GaInSe2 (R3m): adjusting number of layers to reach a required minimum direct gap

The task is to find the number of layers at which GaInSe2 (R3m) has a minimum direct gap of 0.59 eV, to within 0.05 eV. Calculations with PBE+D3(BJ), run in CP2K, are used for this. Calculations are available only at the following settings: 1, 2, 3 and 4 layers.

We begin at 3 layers, which yields 0.79 eV.

The result exceeds the target, but from one run alone the direction of change is unknown. A second run at 4 layers gives 0.60 eV. The target is reached within the tolerance after two runs, and the search ends here.